In search of the right pressure: the lattice parameter c of NaCoO2 (R-3m)

My question here is simple: what pressure brings the lattice parameter c of NaCoO2 (R-3m) to 14.80 Å, give or take 0.04 Å? To find out, I ran PBE calculations in SIESTA. I could only run the calculations at 0, 5, 10, 15 and 20 GPa, so the answer has to come from those settings.

At 0 GPa, the result is 15.60 Å. So far the value was too high. It is well established that pressure usually shortens the lattice parameters, so the next setting to try was 10 GPa, and it gave 15.16 Å. A straight line through the last two runs reaches the target at about 18.2 GPa. The nearest setting available is 20 GPa, and it gives 14.82 Å. Since this is within the tolerance, there was no need for another run.